Identification of a crystal with a target elastic constant C33 among crystals of space group R3m that contain sulfur

The question to be answered is which of 11 crystals of space group R3m that contain sulfur has an elastic constant C33 of 82.0 GPa, within 5.0 GPa. The elastic constant C33 is calculated for one candidate at a time with PET-OMat-S in UPET. The following values of the mean nearest-neighbour distance are available from earlier calculations.

\begin{tabular}{lr}
\hline
candidate & mean nearest-neighbour distance (Å) \\
\hline
Cd5Hg3SeS7 & 2.59 \\
ZnBe3Se2S2 & 2.18 \\
Ge4SnTe4S & 2.82 \\
ZnAlSbS & 2.44 \\
CdCuS2 & 2.36 \\
Cu5TeSe2S2 & 2.30 \\
Mg4Hg4Se3S5 & 2.54 \\
Be3Cd2TeS4 & 2.25 \\
Mn2TeS & 2.50 \\
Be3CdSeS3 & 2.19 \\
Mg5Hg3Se4S4 & 2.55 \\
\hline
\end{tabular}

Earlier results for crystals of space group R3m that contain sulfur show that those with a larger mean nearest-neighbour distance mostly have a lower elastic constant C33. This is used to guide the choice of the next candidate.

The first candidate chosen is Cu5TeSe2S2. Its elastic constant C33 is calculated as 102.5 GPa. A value above the target calls for a crystal with a larger mean nearest-neighbour distance. The choice falls on CdCuS2 (2.36 Å), which yields 102.5 GPa. The value lies above the target. A candidate with a larger mean nearest-neighbour distance is therefore needed, and ZnAlSbS, with 2.44 Å, is calculated, giving 112.2 GPa. Against expectation, ZnAlSbS has taken the search further from the target. Thus the mean nearest-neighbour distance alone does not decide the outcome, and further candidates must be tried. Since the result exceeds the target, the next candidate should have a larger mean nearest-neighbour distance. Mg5Hg3Se4S4 is chosen (2.55 Å), and 79.2 GPa is obtained. The crystal sought has thus been found, after four runs.